**Tuning the volume per atom of Fe5Ni3Pt2 (P2/m) by pressure**

This section describes a search for the pressure that brings the volume per atom of Fe5Ni3Pt2 (P2/m) to 11.354 Å³, with a tolerance of 0.030 Å³. All runs use PBEsol in VASP 6.6.1. The available settings are limited to 0, 4, 8 and 12 GPa, and no runs are possible at other values.

The first run is made at 0 GPa and gives 11.912 Å³.
The value obtained so far is too high. Since pressure lowers the volume per atom, the next run is made with 4 GPa, which gives 11.706 Å³.
A linear estimate places the target at about 10.8 GPa. Since 12 GPa is the nearest setting available, the next run is made there, with a result of 11.349 Å³.
With this result inside the tolerance, the search is complete after three runs.